# Picking a crystal by its elastic constant C33 from among crystals that contain zirconium

The task: find among 11 crystals that contain zirconium one whose elastic constant C33 is 381.20 GPa, within 10.00 GPa. I worked through the candidates one at a time with PET-OMat-S in UPET 0.3.1. Here is the formation energy of each candidate, as found in earlier calculations.

| candidate | structure | formation energy (eV/atom) |
|---|---|---|
| ZrCo2Si2 | I4/mmm | −0.80 |
| Zr3Hf2Pb | P-6m2 | −0.03 |
| Zr2WN3 | P-3m1 | −1.18 |
| ZrTaCN | P4/mmm | −1.17 |
| Zr2Ti2CN3 | R3m | −1.55 |
| Zr3HfN4 | P4/mmm | −1.81 |
| Zr3Al2W3C4 | P-3m1 | −0.43 |
| ZrHf2CN2 | I4/mmm | −1.56 |
| Zr2TiTaN4 | P4/mmm | −1.55 |
| ZrNb5CN5 | P3m1 | −1.06 |
| CsZr2P2 | I4/mmm | −0.83 |

Earlier results for crystals that contain zirconium show that those with a higher formation energy mostly have a lower elastic constant C33, and I used this to guide my choice.

First up is Zr3HfN4, with an elastic constant C33 of 496.31 GPa.

The result is above the target, so I picked Zr2Ti2CN3, whose formation energy is higher at −1.55 eV/atom. It gives 424.05 GPa.

That is too high, so next comes a crystal with a higher formation energy: Zr2WN3, with −1.18 eV/atom. It gives 380.92 GPa.

That value is what I was looking for, so the search ends with this crystal.